**Finding the biaxial strain in the (10-10) plane that gives ScTlS2 (P6_3/mmc) a chosen mean nearest-neighbour distance**

The question is which biaxial strain in the (10-10) plane gives ScTlS2 (P6_3/mmc) a mean nearest-neighbour distance of 2.765 Å, with a tolerance of 0.001 Å. Runs with PBE in VASP 6.6.1 settle it. We can run the calculation only at -1.2, 0, +1.2 and +2.4 %.

At 0 %, the starting point, the calculation yields 2.762 Å.

The value so far is too low. Since stretching a crystal usually moves its atoms apart, the next run moves to +1.2 %, which gives 2.763 Å.

The last change points the right way without reaching the target, so we push on to +2.4 %. There we find 2.765 Å.

This lies within the tolerance, and the search ends after three runs.